GaP (zinc blende): setting the maximum zone-centre phonon frequency without LO shift through the choice of strain along [110] under uniaxial stress

I searched for the strain along [110] under uniaxial stress that gives GaP (zinc blende) a maximum zone-centre phonon frequency without LO shift of 350.3 cm⁻¹, accepting a deviation of 0.1 cm⁻¹. All runs used PBE+D3 with VASP. The available settings are limited to -2, -1, 0, +1 and +2 %, so the answer has to be taken from among these.

At 0 %, the calculation gives 350.7 cm⁻¹. Too high, but with only one run the direction is unknown. A run at -1 % gave 354.5 cm⁻¹. That moved away from the target. Going in the opposite direction, to +1 %, gave 350.2 cm⁻¹. This agrees with 350.3 cm⁻¹ within the tolerance, so no further runs are needed. An interpolation between the runs places 350.3 cm⁻¹ itself near +0.80 %.

The full set of runs, in the order in which they were carried out, is given below.

| strain (%) | max. phonon at Γ, no LO shift (cm⁻¹) |
|---|---|
| 0 | 350.7 |
| -1 | 354.5 |
| 1 | 350.2 |